# Finding the pressure at which LiCoO2 (R-3m) attains a chosen elastic constant C44

The aim here is to find at which pressure the elastic constant C44 of LiCoO2 (R-3m) comes to 76.6 GPa, within 2.0 GPa. I answer this with PBEsol calculations in VASP. Calculations can be carried out only at the following settings: 0, 5, 10 and 15 GPa.

I began at 0 GPa and obtained 63.0 GPa. My first run, at an end of the range of settings, fell short of the target. With every remaining setting on one side of it, I continued with 10 GPa and obtained 90.2 GPa. From a linear estimate through the last two points, the target should lie at roughly 5.0 GPa. I chose 5 GPa as the nearest available setting, which gave 76.9 GPa. This lies within the tolerance around the target of 76.6 GPa, so I ended the search after three runs.